The goal is a crystal with a c-axis lattice thermal conductivity at 300 K of 14.7 W/(m K). A deviation of up to 3.0 W/(m K) is accepted. There are 14 crystals that contain aluminium to choose from. We calculate them one by one with PET-OMAD-S in UPET.

For each candidate, the transverse speed of sound is known from earlier work. The table collects these results.

```
candidate,transverse speed of sound (km/s)
Al4C3 (R-3m),5.96
Al4SbAs3 (I-42m),3.00
Zn2AlCuS4 (I-42m),2.95
Al2InP3 (I-4m2),3.31
AlIn3P4 (P3m1),2.73
AlN (R3m),5.97
Al4SbAsP2 (I-42m),3.31
AlGa3InAs5 (R3m),2.54
Al3InSb2As2 (P-4m2),2.53
Al2Ga3InN6 (P-4m2),4.02
ScAlN2 (P-4m2),4.26
AlGa2N3 (P3m1),4.47
GaAlAs2 (P3m1),2.82
AlIn2As3 (P3m1),2.33
```

Earlier work on crystals that contain aluminium shows a trend. A higher transverse speed of sound mostly comes with a higher c-axis lattice thermal conductivity at 300 K. The next candidate is chosen with this in mind.

First comes Al4SbAs3. Its result is 34.1 W/(m K). The result is too high. We turn to a lower transverse speed of sound and choose Al3InSb2As2 (2.53 km/s). It yields 15.4 W/(m K). The crystal matches the target within the tolerance. The search ends.